The aim is to find the biaxial strain in the (0001) plane at which WMoSeS3 (P3m1) has an effective hole mass of 0.67 mₑ, to within 0.01 mₑ. Each run uses GFN1-xTB in tblite 0.8.0. No setting other than -2, -1, 0, +1 and +2 % is available for a run.

At -1 %, the starting point, the result is 0.76 mₑ. The value is above the target, but the direction of change is not yet known. At -2 %, a second run gives 0.85 mₑ. The last two runs, joined by a straight line, meet the target near 0.0 %. Of the available settings, 0 % is closest. It gives 0.71 mₑ. A linear estimate from the last two results puts the target near +0.6 %. The closest setting available, +1 %, gives 0.67 mₑ. With the target at 0.67 mₑ, the result falls within the tolerance. The search therefore stops.

The runs described above are listed below in the order in which they were made.

```
strain (%),hole mass (mₑ)
-1,0.76
-2,0.85
0,0.71
1,0.67
```